It was to be determined at which pressure the band gap of LiLaTi2O6 (I-42m) comes to 2.186 eV within 0.007 eV. Calculations were performed with Quantum ESPRESSO at the LDA level. The calculations were based on structures relaxed in advance with r2SCAN. Only the settings 0, 3, 6 and 9 GPa can be used for the runs.

Initially, 0 GPa was used, and 2.052 eV was obtained. A value below the target was obtained in the first run, which used a setting at one end of the range. The search is therefore continued on the one remaining side, with 6 GPa. The result is 2.140 eV. A linear estimate from the two most recent runs gives about 9.1 GPa. Since 9 GPa is the nearest available setting, it was used. The result was 2.183 eV. The target of 2.186 eV is thus met within the tolerance, and the search is ended after three runs.